We determine the biaxial strain in the (001) plane at which the minimum direct gap of HfSiO4 (I-4m2) reaches 6.258 eV to within 0.008 eV, using G0W0@PBE calculations performed with VASP. The crystal structures entering these calculations had been optimized with LDA. Runs could be performed exclusively at -1.5, -0.75, 0, +0.75 and +1.5 %, and no intermediate settings were considered.

An initial calculation at 0 % yields 6.239 eV.

The result falls short of the target. As the direction of the dependence is not yet known, a further run at +1.5 % is performed, yielding 6.335 eV.

The target lies between the results at 0 % and +1.5 %, so the next run is made at +0.75 %, between them. It gives 6.279 eV.

Although 0 % and +0.75 % are neighbouring settings whose results enclose the target of 6.258 eV, both remain outside the tolerance. The search therefore ends without a match. The closest result, 6.239 eV, belongs to 0 %, and interpolation suggests that the target would be reached at about +0.36 %.